At which pressure does the density of states near the Fermi level of CdSnSe2 (P-6m2) come to 0.341 states/eV per atom, within 0.010 states/eV per atom? I used r2SCAN+rVV10 calculations in the unnamed plane-wave code to find out. I can only run the calculation at the following settings: 0, 1.5, 3 and 6 GPa.

At 0 GPa, the first run gives 0.197 states/eV per atom.
At the extreme setting used first, the result was too low. I therefore turned to the remaining side and ran 1.5 GPa, which gives 0.254 states/eV per atom.
The linear estimate from the last two runs is about 3.8 GPa. I used 3 GPa, the nearest setting available, and it gives 0.341 states/eV per atom.
The result meets the target of 0.341 states/eV per atom within the tolerance, so the search ends after three runs.

For reference, I give every run in the table below, in the order of calculation.

| pressure (GPa) | DOS within 0.2 eV of the Fermi level (states/eV per atom) |
|---|---|
| 0 | 0.197 |
| 1.5 | 0.254 |
| 3 | 0.341 |